The task was to identify, among 11 crystals that contain aluminium, a crystal with a minimum direct gap of 2.823 eV ± 0.090 eV. I calculated candidates one by one using PW91 in GPAW. Structural relaxation was done separately, with PBEsol, before these runs. I list the candidates with their mean atomic mass, which was available before the search.

| candidate | mean atomic mass (u) |
|---|---|
| AlIn3Cd2O8 (R-3m) | 52 |
| TaAlO4 (Pbcn) | 45 |
| GaAlN2 (Pmn2_1) | 31 |
| AlInO3 (R-3c) | 38 |
| AlGa3O6 (Cm) | 33 |
| Al2GaAs3 (P3m1) | 58 |
| AlGa7P8 (P3m1) | 48 |
| Al2CdTe2Se2 (C2) | 83 |
| AlF3 (R-3c) | 21 |
| AlGa2In3N6 (P3m1) | 50 |
| LaAl2BiO6 (R32) | 50 |

Among crystals that contain aluminium, earlier results indicate that a higher mean atomic mass usually comes with a smaller minimum direct gap. This tells me which candidate to try. I began with AlIn3Cd2O8, whose minimum direct gap I calculated as 1.248 eV. The result is below the target. Next came AlInO3, with a lower mean atomic mass of 38 u, which gave 2.197 eV. Linear estimate: mean atomic mass of about 29 u. Nearest remaining candidate: GaAlN2, 31 u. Result: 3.040 eV. From a straight line through the last two results, the target lies at a mean atomic mass of about 33 u. The run for AlGa3O6, the nearest remaining candidate at 33 u, gave 2.905 eV. This is the crystal the search was meant to find, and no further candidates need checking.